## NiSi2 (fluorite): solving for the pressure at a wanted Fermi velocity

Question: at what pressure does the Fermi velocity of NiSi2 (fluorite) reach 6.485 ×10⁵ m/s, within 0.030 ×10⁵ m/s? I answered this with PBE calculations in VASP. There are no runs outside 0, 4, 8, 12 and 16 GPa, so intermediate settings cannot be checked.

Starting at 0 GPa gives 6.913 ×10⁵ m/s.
Result of the first run is too high, and it was taken at the outermost setting. The search therefore continues on the only side left, with 4 GPa, giving 6.723 ×10⁵ m/s.
A straight-line estimate through the last two runs gives about 9.0 GPa. Running the nearest setting, 8 GPa, yields 6.542 ×10⁵ m/s.
Continuing in the same direction to 16 GPa gives 6.316 ×10⁵ m/s.
With the target between the values at 8 GPa and 16 GPa, a run at 12 GPa gives 6.410 ×10⁵ m/s.
Neither 8 GPa nor 12 GPa gets within the tolerance, although the two are neighbours and their results enclose 6.485 ×10⁵ m/s. Closest: 8 GPa (6.542 ×10⁵ m/s). If the value varied linearly between them, the target would be reached at about 9.7 GPa.